It is to be determined at which biaxial strain in the (001) plane the minimum direct gap of LiAg3O2 (Ibam) reaches 0.764 eV, within 0.005 eV. This is answered by calculations with PBE in VASP. The available settings are limited to -1, 0, +1 and +2 %, and no runs are possible at other values.

The first run is made at -1 % and gives 0.798 eV.

The first run was made at the extreme setting of the range, and the value obtained there was too high. Only settings on one side remain, so 0 % is run next. It gives 0.765 eV.

This is within the tolerance around the target of 0.764 eV, and the search is ended after two runs.